Which of 10 crystals that contain copper has a transverse speed of sound of 2.87 km/s, to within 0.08 km/s? The transverse speed of sound is calculated with PBEsol in VASP 6.6.1, one candidate at a time.

From earlier calculations, the volume per atom of each candidate is already known, as listed below.

```
candidate,volume per atom (Å³)
TiInCu2 (Heusler),14.65
ZnNiCu2 (P4/mmm),11.44
YScCu2 (Heusler),18.36
CuAg3Br4 (P-43m),26.93
Al3CuRu (I4mm),13.51
LaCu5 (P6/mmm),15.19
NiCu (R-3m),10.77
GaCuHg2Te4 (I-4),30.41
Cs2CuAuO2 (C2/m),27.43
Cu2PtRh (I4/mmm),12.94
```

Previous results for crystals that contain copper suggest that a larger volume per atom generally accompanies a lower transverse speed of sound. The choice of candidate is guided by this.

Take Cu2PtRh first. Its calculated transverse speed of sound is 2.19 km/s. The result is below the target. The next candidate should have a smaller volume per atom, and NiCu, at 10.77 Å³, gives 2.96 km/s. A linear estimate from the last two results points to a volume per atom of roughly 11.02 Å³. Among those not yet tried, ZnNiCu2 lies nearest with 11.44 Å³, and we obtain 2.82 km/s. The answer is ZnNiCu2, which gives 2.82 km/s. This took three runs.